Picking one of the crystals that contain oxygen by its density

The aim is to find, among 11 crystals that contain oxygen, one with a density of 1.480 g/cm³, to within 0.200 g/cm³. Candidates are calculated one after another with SevenNet-l3i5+D3(BJ), using SevenNet.

The mean atomic mass of each candidate is already known and is listed below.

| candidate | structure | mean atomic mass (u) |
|---|---|---|
| ZrHf2SiO8 | I-4m2 | 50 |
| CdH2O2 | P-3m1 | 29 |
| Mg4ZnO5 | C2/m | 24 |
| ZnSnO2 | I4mm | 54 |
| Si3SnO8 | Pmmm | 28 |
| RbLuO2 | R-3m | 73 |
| Sr2HfTiO6 | I4/m | 50 |
| SiO2 | I-4m2 | 20 |
| BaGaBO3F2 | P6_3/m | 38 |
| H2O | P4_2nm | 6 |
| YAl2InO6 | R3 | 35 |

For crystals that contain oxygen, earlier results suggest that mean atomic mass and density rise together: a higher mean atomic mass usually means a higher density. This is how the candidates are chosen.

For RbLuO2, the first candidate, the result is 7.557 g/cm³.

The result is too high. We move to a crystal with a lower mean atomic mass, SiO2 (20 u), which gives 1.568 g/cm³.

This crystal is the one that was looked for, so the search stops here.